Screening crystals that contain tellurium for a specified minimum direct gap

Among 8 crystals that contain tellurium, a minimum direct gap of 1.8 eV (tolerance 0.1 eV) is sought. Each candidate is calculated in turn with SCAN using GPAW. The crystal structures had been relaxed beforehand with r2SCAN. Each candidate's mean atomic mass is available in advance, as listed here.

\begin{tabular}{lr}
\hline
candidate & mean atomic mass (u) \\
\hline
Ge3Sn2Te3S2 (Cm) & 90.2 \\
InTe (I4/mcm) & 121.2 \\
ZnTe (P6\_422) & 96.5 \\
Zn2Cd2Te2SeS (Pmm2) & 90.2 \\
Ca4TeSe3 (Pm-3m) & 65.6 \\
Sn2PbTe3 (P-3m1) & 137.9 \\
CaMg2CdTe4 (Cm) & 88.9 \\
Mg4TeSe3 (Pm-3m) & 57.7 \\
\hline
\end{tabular}

Earlier results for crystals that contain tellurium show that those with a higher mean atomic mass mostly have a smaller minimum direct gap. This guides the choice.

Run 1 is Sn2PbTe3. Its minimum direct gap is 0.3 eV. To bring the value up, Ge3Sn2Te3S2 is taken next, with a lower mean atomic mass of 90.2 u. It gives 0.6 eV. Too low. The next choice is Mg4TeSe3, whose mean atomic mass is lower at 57.7 u. It yields 1.8 eV. It matches the target of 1.8 eV. Search complete after three runs.